Which of 11 crystals that contain caesium has a transverse speed of sound of 1.88 km/s, within 0.02 km/s? To answer this, the transverse speed of sound is calculated with PBEsol in VASP 6.6.1 for one candidate after another.

The following table gives the mean atomic mass of every candidate. These values are known beforehand.

```
candidate          structure  mean atomic mass (u)
Cs2TeCl6               Fm-3m                    67
Cs2CdPbBr6            P4/mmm                   106
Cs2LiGaCl6             Fm-3m                    56
Cs2NaBiCl6             Fm-3m                    71
CsHgBr3     cubic perovskite                   115
CsKBr2                P4/mmm                    83
CsRbHfI6               F-43m                   129
Cs2RbKS6                  Cm                    58
Cs2TeI6                Fm-3m                   128
CsKTl2O2                 P-1                   102
Cs2TeBr6               Fm-3m                    97
```

In earlier results for crystals that contain caesium, the mean atomic mass and the transverse speed of sound mostly move in opposite directions, so that a higher mean atomic mass tends to mean a lower transverse speed of sound. The candidates are picked with this in mind.

1. The first candidate is Cs2CdPbBr6, and its transverse speed of sound comes out at 1.44 km/s.
2. The result is below the target. We therefore move to a crystal with a lower mean atomic mass, namely Cs2RbKS6 (58 u), which gives 1.63 km/s.
3. This is too low, so the next candidate has a lower mean atomic mass: Cs2LiGaCl6, whose mean atomic mass is 56 u. It gives 1.89 km/s.

With this result, the search for a crystal near 1.88 km/s is complete.